Among 9 crystals that contain zirconium, I look for one whose mean nearest-neighbour distance is 2.0014 Å within 0.0100 Å. Each candidate gets its own LDA calculation in SIESTA. I start from the known mean atomic mass of the candidates, listed here.

| candidate | structure | mean atomic mass (u) |
|---|---|---|
| Zr3O | P6_322 | 72.42 |
| ZrTa2C3 | C2/c | 81.53 |
| Zr3Si3N8 | R-3m | 33.57 |
| ZrSn3O6 | P4/mmm | 54.33 |
| BaSrZrNbO6 | P4mm | 50.51 |
| Zr3HfCN3 | Pm-3m | 63.27 |
| Zr3GeO8 | Amm2 | 39.52 |
| ZrMoCl4 | P2/m | 54.83 |
| Zr5SiN8 | F-43m | 42.59 |

I choose the next candidate using a trend seen earlier for crystals that contain zirconium: where the mean atomic mass is higher, the mean nearest-neighbour distance is mostly larger as well. The search begins with Zr3HfCN3. Its mean nearest-neighbour distance is 2.2742 Å. That is too high, so I take a crystal with a lower mean atomic mass next: Zr3GeO8, whose mean atomic mass is 39.52 u. It gives 1.9688 Å. From the last two results, a linear estimate puts the target at a mean atomic mass of about 42.06 u. Among the remaining crystals, Zr5SiN8 is closest with 42.59 u. It gives 2.0003 Å. With this crystal the search is complete after three runs.